Which pressure gives NiS (NiAs type) a volume per atom of 12.366 Å³? The tolerance is 0.070 Å³. Runs with LDA in SIESTA 5.4.2 settle this. Only the settings 0, 5, 10 and 15 GPa are available for runs.

Run one is at 0 GPa. It gives 12.496 Å³. The result up to now is too high. The relevant fact is that pressure lowers the volume per atom. This points toward 5 GPa. At 5 GPa the value is 12.168 Å³. No available setting meets the target of 12.366 Å³. The two neighbouring settings 0 GPa and 5 GPa bracket it. Both results fall outside the tolerance. The nearest is 0 GPa, which gives 12.496 Å³. Linear interpolation puts the target near 2.0 GPa.